The goal was to find, among 12 films that contain sodium, a crystal with an ionisation energy of 4.02 eV, give or take 0.10 eV. Candidates were calculated one by one with HSEsol in VASP 6.6.1. Before these calculations, the crystal structures had been relaxed with PBEsol.

Below are the candidates together with their band gap, as found in earlier calculations.

```
candidate	crystal structure	film	band gap (eV)
Na2HCl(11-20)	–	7 Å, Cl at the surface	4.245
NaAgH2F4(010)	C2/m	8.8 Å	4.669
NaBeAs(11-20)	P6_3/mmc	5.7 Å	1.927
Na4H2BrCl(11-20)	–	7 Å, Br at the surface	4.275
NaCl(110)	rock salt	4.0 Å	5.782
NaLiH4N2(010)	Fdd2	8.4 Å	3.581
NaI(110)	rock salt	4.5 Å	4.437
NaLi9O5(311)	–	14 Å, Na at the surface	2.469
Na4H2ClF(11-20)	–	7 Å, F at the surface	3.683
Na4H2ICl(11-20)	–	7 Å, I at the surface	4.268
KNaI2(11-20)	R-3m	7.1 Å	4.175
NaZnP(100)	P4/nmm	8.0 Å	1.380
```

Among films that contain sodium, a larger band gap had mostly gone together with a higher ionisation energy in earlier results. The search made use of this. The calculation for NaAgH2F4(010), the first candidate, gave 7.22 eV. Since the value was above the target, NaZnP(100) was tried next, with a smaller band gap of 1.380 eV. The result was 4.06 eV. This crystal met the target, and the search ended there.